The question addressed here is at which thickness of a film with (001) faces the minimum direct gap of BaCl2 (Pnma) comes to 5.02 eV, allowing a deviation of 0.04 eV. Calculations with PBEsol, run in VASP, are used to answer it. The settings available for runs are 4.7, 9.4, 14 and 18.7 Å, and each run uses exactly one of them.

The first run, at 14 Å, gives 5.13 eV. The result is too high, but one run cannot show which way the setting should change, so the next calculation is done at 9.4 Å. It gives 5.31 eV. The last change went the wrong way. A run on the other side, at 18.7 Å, returns 5.02 eV. With this the search was complete, since the result is within the tolerance.